G0W0@PBE calculations in ABINIT are used to find the strain along [111] under uniaxial stress at which SrSnO3 (cubic perovskite) has a band gap of 2.25 eV, to within 0.02 eV. Before the calculations, each structure was relaxed using PBE. Calculations can be done at -2, -1, 0, +1 and +2 % only.

Initial setting +2 % gives 2.15 eV. The first run used a setting at one end of the available range, and its value came out too low. Only settings on one side remain, so the next run uses 0 %. It gives 2.34 eV. Drawing a straight line through the last two results gives about +0.9 %. +1 % is the nearest setting and yields 2.25 eV. That is near enough to 2.25 eV, so the search ends after three runs.